Using rigid-ion Morse in LAMMPS 22 Jul 2025, we look for the share of Ti replaced by Si at which TiO2 (P4_2/mnm) has a lattice parameter a of 4.3520 Å, give or take 0.0100 Å. Calculations are available only at the following settings: 0, 25, 50 and 75 %.

At 25 %, the first calculation gives 4.5026 Å. This is above the target, and one run does not show which way to go, so a second run is made at 50 %. It gives 4.4368 Å.

The linear estimate from the last two runs is about 82 %, so the next run is at 75 %, the nearest available setting. It gives 4.3495 Å. This meets the target within the tolerance, and the search is complete after three runs.